Finding a crystal with a chosen substitution energy among gallium-doped crystals that contain tin

Among 11 gallium-doped crystals that contain tin, we want the one that reaches a substitution energy of -0.220 eV, within 0.050 eV. We compute the substitution energy with PBEsol in GPAW 26.7.0, one crystal after another.

Earlier calculations already give the change in volume per atom of each candidate, so we list them here.

| candidate | crystal structure | defect | change in volume (%) |
|---|---|---|---|
| CdSnSe2 | P4/mmm | Ga-doped, cell of 32 atoms | -0.05 |
| SiGe3Sn2 | P3m1 | Ga-doped, cell of 24 atoms | -1.95 |
| Cu2HgSnS4 | I-42m | Ga-doped, cell of 32 atoms | -1.60 |
| Ge4SnC | P3m1 | Ga-doped, cell of 24 atoms | -2.59 |
| SiGe2Sn | R3m | Ga-doped, cell of 32 atoms | -1.65 |
| Si14GeSn | P-42m | Ga-doped, cell of 32 atoms | 0.52 |
| Si2Ge3Sn | Cm | Ga-doped, cell of 24 atoms | -2.12 |
| Si3Ge2SnC2 | R3m | Ga-doped, cell of 32 atoms | -1.84 |
| Ge7Sn | Cm | Ga-doped, cell of 32 atoms | -1.72 |
| CrCuSnS4 | Imma | Ga-doped, cell of 28 atoms | -1.81 |
| Si3Sn2C5 | R3m | Ga-doped, cell of 30 atoms | 1.17 |

Among gallium-doped crystals that contain tin, a larger change in volume per atom mostly goes with a higher substitution energy, judging by earlier results. That guides our choice here. Our first calculation, for Ga-doped CdSnSe2, gives a substitution energy of 0.069 eV. Too high. We move to a smaller change in volume per atom and take Ga-doped SiGe2Sn, whose change in volume per atom is -1.65 %. It gives -0.237 eV. This crystal meets -0.220 eV, and we need to look no further.